## Worked example: searching films that contain titanium for a target density of states near the Fermi level

The task: among 10 films that contain titanium, find one with a density of states near the Fermi level of 0.677 states/eV per atom, give or take 0.010 states/eV per atom. Each candidate is calculated separately with PBE, using Quantum ESPRESSO. Earlier calculations give the mean nearest-neighbour distance for each candidate, as listed here.

| candidate | crystal structure | film | mean nearest-neighbour distance (Å) |
|---|---|---|---|
| TiPd(110) | Pmma | 9.6 Å | 2.61 |
| TiMoN2(10-10) | P-3m1 | 9.9 Å | 2.09 |
| TiVSi4(110) | F222 | 8.1 Å | 2.47 |
| Ti5C2N3(100) | C2/m | 13.1 Å | 2.05 |
| Ti2N(001) | I4_1/amd | 11.1 Å | 2.06 |
| HfTi4N5(001) | Immm | 15.3 Å | 2.08 |
| Ti4CN3(110) | P4/mmm | 8.5 Å | 2.05 |
| MgTiCu2(110) | P4/mmm | 4.4 Å | 2.53 |
| Ti2ZnPd(110) | P4mm | 9.0 Å | 2.64 |
| TiNbB2(100) | Pmn2_1 | 4.6 Å | 2.04 |

Earlier results for films that contain titanium show that those with a larger mean nearest-neighbour distance mostly have a higher density of states near the Fermi level. We use this to guide the choice. Starting with Ti2N(001), we get 0.628 states/eV per atom. Since the result is too low, HfTi4N5(001) comes next. Its mean nearest-neighbour distance of 2.08 Å is larger. The calculation gives 0.472 states/eV per atom. So HfTi4N5(001) did not behave as the rule of thumb predicts. The mean nearest-neighbour distance does not tell the whole story, but we continue the search. Since the result is too low, TiMoN2(10-10) comes next. Its mean nearest-neighbour distance of 2.09 Å is larger. The calculation gives 0.444 states/eV per atom. The result for TiMoN2(10-10) moved away from the target, against the rule of thumb. So the mean nearest-neighbour distance is not all that counts here. Being below the target, the result points to a larger mean nearest-neighbour distance. For TiVSi4(110) (mean nearest-neighbour distance 2.47 Å), the calculation gave 0.670 states/eV per atom. That matches the target of 0.677 states/eV per atom, so the search ends with this crystal.